Target: a longitudinal speed of sound of 8.0 km/s, within 0.2 km/s. Candidates: 12 crystals that contain magnesium. Method: PBEsol in VASP 6.6.1, one candidate per run. For guidance, the mean atomic mass of each candidate is given here.

| candidate | structure | mean atomic mass (u) |
|---|---|---|
| MgZn2CdSe2S2 | P2 | 61.2 |
| MgV2O6 | C2/m | 24.7 |
| MgGeSbAs | I2_12_12_1 | 73.4 |
| MgAlSe2I | P2/m | 67.2 |
| MgZnCdSe3 | P3m1 | 73.2 |
| MgZnSe2 | R3m | 61.9 |
| MgScB4 | Pmmm | 18.8 |
| Mg2HfTiO6 | P4/mmm | 37.1 |
| Mg3ZnSe4 | R-3m | 56.8 |
| Mg5Zn2O7 | R-3m | 26.0 |
| MgCdGeSnO6 | R3 | 42.4 |
| Mg2Zn2CdTe5 | Imm2 | 93.0 |

The choice draws on earlier results for crystals that contain magnesium: there, a higher mean atomic mass usually comes with a lower longitudinal speed of sound.

1. The first candidate is MgCdGeSnO6, with a longitudinal speed of sound of 6.8 km/s.
2. Below the target. Next is Mg5Zn2O7, whose mean atomic mass is lower at 26.0 u, giving 8.1 km/s.

The search ends here. This crystal meets the target of 8.0 km/s.